# CaHfTiPbO6 (Pm): finding the right pressure for a target lattice parameter a

This search looks for the pressure that brings the lattice parameter a of CaHfTiPbO6 (Pm) to 4.0066 Å (tolerance 0.0080 Å). Calculations use MACE-MPA-0 in MACE. The available settings are limited to 0, 3, 6 and 12 GPa, and the answer must be sought among these.

Run 1 at 0 GPa gives 4.1053 Å.

6 GPa is the next setting to try, since the current value is too high and pressure usually shortens the lattice parameters. It comes out at 4.0112 Å. This falls within the tolerance of the target, and the search ends after two runs.